At which share of Se replaced by S does the lattice parameter a of ZrHfSe4 (single layer) come to 3.6539 Å? The answer is found by calculations with PET-OMAD-S in UPET. A deviation of up to 0.0050 Å is accepted. The available settings are limited to 0, 37.5, 62.5, 75 and 100 %.

At 0 %, the first run gives 3.7106 Å.

An extreme setting was used first. Its result is too high. This leaves the settings on one side only. The workflow selects 62.5 % from them and obtains 3.6518 Å.

The result matches the target of 3.6539 Å within the tolerance. No further runs are needed.